Setting the Fermi velocity of CuO (rock salt) by varying the pressure

Using PBEsol in the unnamed plane-wave code, we search for the pressure at which the Fermi velocity of CuO (rock salt) equals 4.97 ×10⁵ m/s, give or take 0.01 ×10⁵ m/s. Since calculations could be done at 0, 4, 8, 12 and 16 GPa only, the question must be answered among these values.

We begin at 8 GPa and obtain 4.91 ×10⁵ m/s. We are below the target, but one result is not enough to fix the direction. A run at 12 GPa gives 4.96 ×10⁵ m/s. That is close enough to 4.97 ×10⁵ m/s, and the search stops after two runs.